Finding the share of B replaced by Al that gives BP (zinc blende) a chosen lattice parameter a

The task is to find the share of B replaced by Al at which BP (zinc blende) has a lattice parameter a of 4.9915 Å, within 0.0900 Å, using PET-OMat-S in UPET. The choice is limited to 0, 25, 75 and 100 %, since runs are possible only there.

At 75 %, the first run gives 5.2748 Å. Too high, but a single run gives no direction. A second run at 100 % gives 5.5085 Å. A straight line through the last two runs reaches the target at about 45 %. The nearest available setting, 25 %, gives 4.8185 Å. The neighbouring settings 25 % and 75 % bracket the target of 4.9915 Å, but neither result lies within the tolerance. The closest is 25 %, with 4.8185 Å. A straight line between the two results reaches the target at about 44 %.